Goal: find, among 13 crystals of space group Pmmn, a crystal whose density is 5.6 g/cm³ within 0.3 g/cm³. Calculations use PBE in the unnamed plane-wave code, one candidate at a time. Candidates and their known mean atomic mass:

```
candidate  mean atomic mass (u)
ZrTiS4                       45
Zr2SiC                       56
Ta2SiC                      100
ZrHfO4                       56
HfNbO4                       56
Cu3Sn                        77
LiSbSe2                      72
CoCu2O3                      39
CoNiSi4                      38
AlAg                         67
HfTiO4                       48
Ag3Sb                       111
TaNi3                        89
```

Earlier results for crystals of space group Pmmn show that those with a higher mean atomic mass mostly have a higher density. This guides the choice among the candidates. A first calculation on Ta2SiC returns 11.8 g/cm³. Above target, so the next pick is ZrTiS4, whose mean atomic mass, 45 u, is lower. Result: 2.9 g/cm³. The linear estimate from the last two results is a mean atomic mass of about 62 u. Of the crystals left, AlAg, at 67 u, is nearest, and it gives 6.6 g/cm³. With the value too high, Zr2SiC comes next for its lower mean atomic mass of 56 u, and it gives 5.7 g/cm³. Found it. This crystal meets the tolerance after four runs.